Which of the point defects in crystals that contain indium has the defect formation energy I am after

Question for this entry: which of the 10 point defects in crystals that contain indium reaches a defect formation energy of 1.135 eV (within 0.200 eV)? Each candidate gets its own SevenNet-l3i5+D3(BJ) calculation in SevenNet. The outward shift of the neighbours for every candidate is known from previous runs. Here they are:

| candidate | crystal structure | defect | mean outward shift of neighbours (Å) |
|---|---|---|---|
| AlGaIn2N4 | P3m1 | Ga vacancy, cell of 31 atoms | 0.15 |
| ScInN2 | P4/mmm | Sc vacancy, cell of 31 atoms | 0.14 |
| Al2InN3 | Cm | In vacancy (site 2 of 2), cell of 35 atoms | 0.09 |
| In5Sb3As2 | R3m | In vacancy (site 4 of 5), cell of 29 atoms | −0.43 |
| AlGaIn3N5 | R3m | N vacancy (site 3 of 5), cell of 29 atoms | 0.16 |
| In3AsP2 | I-4m2 | As vacancy, cell of 29 atoms | −0.51 |
| ZnIn2S4 | R3m | S vacancy (next to 4 In), cell of 27 atoms | −0.31 |
| AlIn5N6 | P3m1 | In vacancy (site 2 of 5), cell of 35 atoms | 0.15 |
| GaIn3TeSe3 | P3m1 | Se vacancy (site 3 of 3), cell of 31 atoms | −0.18 |
| InHO2 | Pmn2_1 | H vacancy, cell of 31 atoms | 0.04 |

From what I have seen before for point defects in crystals that contain indium, the outward shift of the neighbours and the defect formation energy tend to rise together. I pick candidates on that basis.

1. Candidate 1 is the H vacancy in InHO2. Result: 3.000 eV.
2. To bring the value down I chose the Se vacancy in GaIn3TeSe3, whose outward shift of the neighbours of −0.18 Å is smaller. Its result is 2.060 eV.
3. The linear estimate from the last two results is an outward shift of the neighbours of about −0.40 Å. The closest remaining candidate is the In vacancy in In5Sb3As2, at −0.43 Å, which gives 1.058 eV.

Close enough to 1.135 eV. This is the one.